There are 14 films that contain arsenic to choose from. We want one whose work function is 4.227 eV, to within 0.060 eV. The work function is calculated for each candidate in turn, with GPAW 26.7.0 at the PBE level. The mean nearest-neighbour distance of every candidate is already known from earlier calculations. Here they are.

| candidate | crystal structure | film | mean nearest-neighbour distance (Å) |
|---|---|---|---|
| NiAs2(111) | – | 10 Å, As at the surface | 2.5113 |
| Zr9Si4As2(100) | – | 11 Å, As at the surface | 2.6773 |
| Nb2AsP(010) | Imm2 | 5.2 Å | 2.5171 |
| CoAuAs2(11-20) | P-3m1 | 5.8 Å | 2.4104 |
| Ta2AsP(010) | Imm2 | 5.1 Å | 2.5063 |
| Al5As3N2(110) | – | 10 Å, N at the surface | 2.1770 |
| SrFe2As2(100) | I4/mmm | 7.9 Å | 2.5183 |
| TaMo2As3(001) | – | 10 Å, Ta at the surface | 2.5236 |
| Ti2GaAs3(11-20) | P-6m2 | 3.6 Å | 2.5519 |
| NbAs2(010) | C2/m | 3.4 Å | 2.4603 |
| CuAsS(010) | Pnma | 3.8 Å | 2.2355 |
| LiCoAs(100) | P4/nmm | 7.5 Å | 2.4116 |
| Ba2ScAsC(11-20) | P-6m2 | 6.3 Å | 2.7306 |
| GaCo2As(100) | P2_1 | 9.3 Å | 2.3276 |

For films that contain arsenic, earlier results link mean nearest-neighbour distance and work function. As the mean nearest-neighbour distance rises, the work function usually falls. The choice follows that link.

First up is NbAs2(010), with a work function of 5.016 eV. Too high. We move to a larger mean nearest-neighbour distance and try Zr9Si4As2(100) (2.6773 Å). The result is 3.691 eV. From a linear estimate, the target sits at a mean nearest-neighbour distance of about 2.5895 Å. Ti2GaAs3(11-20) (2.5519 Å) is the closest candidate left. We get 4.943 eV. Status: finished, no crystal found. From the results and the search rule, the wanted crystal would need a mean nearest-neighbour distance from 2.5519 Å to 2.6773 Å. No remaining candidate has a mean nearest-neighbour distance in that span. The closest value was the one for Zr9Si4As2(100), at 3.691 eV.